Matching a required minimum direct gap within a set of single layers that contain sulfur

The search covers 10 single layers that contain sulfur and stops at one whose minimum direct gap is 1.5 eV, within 0.1 eV. Calculations use r2SCAN in VASP, one candidate per run.

Earlier calculations provide the mean nearest-neighbour distance for the candidates as follows.

| candidate | mean nearest-neighbour distance (Å) |
|---|---|
| ScGeBiS4 | 2.65 |
| In6Te3SeS2 | 2.66 |
| Ga3Se2S | 2.41 |
| GeSn2S6 | 2.46 |
| Al3Se2S | 2.39 |
| Al6Te3SeS2 | 2.45 |
| Ga6Te3SeS2 | 2.45 |
| Hf3Te2Se3S | 2.67 |
| InGe2SbS5 | 2.65 |
| CdMoSO6 | 1.74 |

Among single layers that contain sulfur, a larger mean nearest-neighbour distance mostly goes with a smaller minimum direct gap, according to earlier results. This guides the choice of candidates. The search starts with GeSn2S6, which gives 1.9 eV. With the value too high, ScGeBiS4 follows, with a larger mean nearest-neighbour distance of 2.65 Å. It yields 1.6 eV. This crystal meets the target of 1.5 eV, found after two runs.